This search concerns Li6SeC (P-6m2): which pressure brings its volume per atom to 12.09 Å³, within 0.10 Å³? Each run is a calculation with PBEsol in VASP. Calculations are possible at 0, 3, 6 and 9 GPa and at no other settings.

At 6 GPa, the first calculation yields 11.46 Å³. It is known that pressure lowers the volume per atom. With the current value too low, this points to 0 GPa as the next setting, which gives 12.99 Å³. Drawing a straight line through the last two results places the target at about 3.5 GPa. The run is made at 3 GPa, the nearest setting, and gives 12.11 Å³. This is within the tolerance, and the search ends here.

The table below records each run in the order performed.

| pressure (GPa) | volume per atom (Å³) |
|---|---|
| 6 | 11.46 |
| 0 | 12.99 |
| 3 | 12.11 |